# Ba2SrTi3O9 (Pm): determination of the strain along [001] under uniaxial stress required for a specified volume per atom

The aim is to establish, by SevenNet-l3i5 calculations in SevenNet 0.13.0, the strain along [001] under uniaxial stress at which the volume per atom of Ba2SrTi3O9 (Pm) equals 13.12 Å³ to within 0.01 Å³. Runs are limited to -2.4, -1.2, 0, +1.2 and +2.4 %, and no intermediate settings are available.

At 0 % the result is 13.15 Å³. The value so far is too high. Since stretching a crystal usually gives it more volume, the next setting is -2.4 %, on the side this indicates. It gives 13.09 Å³. A straight line through the last two runs reaches the target at about -1.2 %. The nearest available setting is -1.2 %, which gives 13.12 Å³. The value falls within tolerance, which concludes the search after three runs.

For reference, all runs are tabulated below in chronological order.

```
strain (%)  volume per atom (Å³)
0                          13.15
-2.4                       13.09
-1.2                       13.12
```